This search covers 12 films that contain zinc, and the aim is a surface energy of 0.490 J/m² within 0.050 J/m². Candidates are calculated one by one with r2SCAN+D4 in the unnamed plane-wave code. From earlier calculations, the mean nearest-neighbour distances of the candidates are as follows.

| candidate | crystal structure | film | mean nearest-neighbour distance (Å) |
|---|---|---|---|
| SrZnO2(010) | Pnma | 5.0 Å | 2.001 |
| ZnHgSe2(100) | Pna2_1 | 14.3 Å | 2.465 |
| ZnCdO2(110) | P4/mmm | 4.5 Å | 2.132 |
| Mg3ZnO4(110) | P4/mmm | 6.3 Å | 2.091 |
| ZnHgO2(11-20) | P3m1 | 6.8 Å | 1.926 |
| Mg2Zn3Te5(010) | R3m | 6.6 Å | 2.635 |
| ZnSb2(001) | Pa-3 | 16.4 Å | 2.703 |
| ZnBe3TeSe2S(010) | Cm | 15.2 Å | 2.206 |
| MgZn4O5(100) | C2/m | 17.4 Å | 2.027 |
| Zn2GaNO2(100) | Cmc2_1 | 14.4 Å | 1.908 |
| ZnTe(110) | zinc blende | 13.1 Å | 2.602 |
| Zn2Cd2SeS3(11-20) | R3m | 8.0 Å | 2.372 |

Among films that contain zinc, a larger mean nearest-neighbour distance has mostly gone with a lower surface energy in earlier results. The choice of candidates follows this trend. The first candidate is SrZnO2(010), with a surface energy of 1.684 J/m². Since the result is above the target, the next candidate has a larger mean nearest-neighbour distance. The choice is ZnHgSe2(100) (2.465 Å), which gives 0.346 J/m². According to a straight line through the last two points, a mean nearest-neighbour distance of about 2.415 Å should meet the target. The closest remaining choice, Zn2Cd2SeS3(11-20) at 2.372 Å, gives 0.518 J/m². Here the search stops, since this crystal meets the target within the tolerance.